## Setting the biaxial strain in its plane to reach a wanted maximum zone-centre phonon frequency without LO shift for WS2 (single layer)

We want the biaxial strain in its plane that brings the maximum zone-centre phonon frequency without LO shift of WS2 (single layer) to 431 cm⁻¹, with a tolerance of 1 cm⁻¹. To find it, we run calculations with PBE in CP2K at several settings. Only the settings -0.75, 0, +0.75 and +1.5 % are open to us, so we work with these.

Run one is at +1.5 % and yields 420 cm⁻¹. We began at one end of the range and got a value below the target. The search can only continue in one direction now. Trying +0.75 % gives 424 cm⁻¹. Using a linear estimate through the last two points gives about −0.56 %. The nearest setting is −0.75 %, and there the value is 431 cm⁻¹. This meets the target of 431 cm⁻¹ within the tolerance, which took three runs in all.